At what strain along [0001] under uniaxial stress does InAlSb2 (R3m) reach a density of 4.91 g/cm³, to within 0.01 g/cm³? I run PBE calculations in GPAW to answer that. Keep in mind that the setup allows -3, -2, -1 and 0 % and nothing else.

My first run is at 0 %. It gives 4.86 g/cm³. The value so far is too low. Since stretching a crystal usually lowers its density, I move to −1 %, which gives 4.89 g/cm³. A straight line through the last two runs reaches the target at about −1.7 %. The nearest setting available is −2 %, and it gives 4.91 g/cm³. It falls within the tolerance, which ends the search after three runs.

You can find every run from above in this table, kept in the order in which I made them.

| strain (%) | density (g/cm³) |
|---|---|
| 0 | 4.86 |
| −1 | 4.89 |
| −2 | 4.91 |